Search among crystals that contain bismuth for a target effective hole mass

The aim was to find which of 8 crystals that contain bismuth had an effective hole mass of 0.356 mₑ, within 0.040 mₑ. The effective hole mass was calculated for one candidate at a time with r2SCAN in the unnamed code.

The table below lists the minimum direct gap of each candidate, taken from earlier calculations.

| candidate | structure | minimum direct gap (eV) |
|---|---|---|
| Cs3Bi2Br9 | P-3m1 | 2.884 |
| TaPb2BiO6 | I4/m | 2.205 |
| LaAg2BiSe2O2 | P4mm | 0.860 |
| Sr2TaBiO6 | Pmm2 | 2.526 |
| Al6BiSb5 | P-4m2 | 1.425 |
| NaMgBi | P4/nmm | 0.751 |
| Li2BiSbO6 | P4/m | 1.210 |
| Al2In2BiP3 | Amm2 | 0.439 |

The candidates were ordered using earlier results for crystals that contain bismuth: in those, a larger minimum direct gap mostly meant a larger effective hole mass.

The calculation for Al2In2BiP3, taken first, gave 0.151 mₑ.

Since the value fell short of the target, NaMgBi, with its larger minimum direct gap of 0.751 eV, was taken next, giving 0.335 mₑ.

The crystal sought had been found, after two runs.